Choosing the biaxial strain in the (001) plane to tune the minimum direct gap of BaTiO3 (Amm2)

At which biaxial strain in the (001) plane does the minimum direct gap of BaTiO3 (Amm2) reach 3.872 eV, within 0.009 eV? Calculations with HSE06 in VASP answer this. All crystal structures had been relaxed with PBEsol before these calculations. We can run at -2.4, -1.6, -0.8 and 0 % and at no other setting.

Starting at −1.6 %, we obtain 3.746 eV. That is too low, and one run does not show which way to go, so a second run follows at −0.8 %. It gives 3.818 eV. A straight line through the last two runs reaches the target near −0.20 %. The nearest available setting, 0 %, gives 3.874 eV. That matches 3.872 eV within tolerance, so the search stops here, after three runs.

All runs, in the order made:

```
strain (%)  minimum direct gap (eV)
−1.6                          3.746
−0.8                          3.818
0                             3.874
```